At which share of Sb replaced by As does the lattice parameter a of AlSb (zinc blende) reach 5.8006 Å, within 0.0200 Å? We answer this with calculations using PET-OMat-S+D3(BJ) in UPET. The runs are limited to 0, 25, 50, 75 and 100 %.

We begin with 0 %. This gives 6.1541 Å.

The first run was made at an extreme setting. Its result was too high. That leaves only the settings on one side. The next choice is 50 %, which gives 5.9132 Å.

The last two runs give a linear estimate of about 73 %. The nearest available setting is 75 %. There we get 5.7931 Å.

This result matches 5.8006 Å within the tolerance. So the search is complete.